Which pressure gives the wanted mean nearest-neighbour distance for BiVO4 (I4_1/amd)

The mean nearest-neighbour distance of BiVO4 (I4_1/amd) should come to 1.790 Å, within 0.002 Å. I searched for the pressure that does this, using PET-OMAD-S in UPET 0.3.1. We can only run it at 0, 3, 6, 9 and 12 GPa.

I started at 0 GPa. That gave 1.825 Å. The value so far is too high. We know that pressure usually brings the atoms closer together. So I tried 6 GPa next. It gives 1.806 Å. Drawing a straight line through the last two points gives about 11.1 GPa. The closest I could run was 12 GPa, which gave 1.791 Å. This lies within the tolerance of the target. The search took three runs.